# Searching crystals that contain zinc for a target band gap

The search covers 12 crystals that contain zinc. The goal is a band gap of 1.856 eV within 0.100 eV, calculated for each candidate in turn with PBE in GPAW 26.7.0. All calculations use geometries relaxed beforehand with PBEsol. For each candidate you already know the mean atomic mass, as listed here.

| candidate | mean atomic mass (u) |
|---|---|
| Zn3Cd4Te6Se (Cm) | 106 |
| MgZnSn2O6 (Cm) | 42 |
| Na2ZnFeAs2 (P-4m2) | 53 |
| Zn2Hg4Te3Se3 (Pm) | 129 |
| ZnCd2Te3 (Imm2) | 112 |
| ZnSiN2 (R3m) | 30 |
| Cs6ZnSnSe6 (Cm) | 104 |
| ZnSiN2 (Pna2_1) | 30 |
| ZrZnAl2N4 (Pm) | 33 |
| MgZnCd3Te5 (Cm) | 106 |
| Zn3CdS4 (Amm2) | 55 |
| Mg3ZnO4 (Cm) | 25 |

Among crystals that contain zinc, those with a higher mean atomic mass mostly have a smaller band gap in earlier results, and this guides our choice.

1. First you compute Zn2Hg4Te3Se3 and get 0.000 eV.
2. Since the value falls short of the target, Zn3CdS4 comes next, with a lower mean atomic mass of 55 u. It gives 1.875 eV.

The value is close enough to 1.856 eV, so this crystal is the answer.